# Tuning the minimum direct gap of Ca2ZrTiO6 (P4/mmm) through the pressure

The minimum direct gap of Ca2ZrTiO6 (P4/mmm) should come to 3.115 eV, within 0.006 eV. The question is which pressure achieves this, and r2SCAN calculations in GPAW 26.7.0 settle it. Runs were possible at a fixed set of values, namely 0, 2, 4 and 8 GPa.

At 2 GPa, the first calculation yields 3.035 eV. Too low, then. One point alone does not reveal the direction, so the next run is at 0 GPa. It returns 3.005 eV.

Drawing a straight line through the last two results points to about 7.3 GPa. The closest setting we can use is 8 GPa. It gives 3.118 eV. That is within the tolerance, so the search ends here.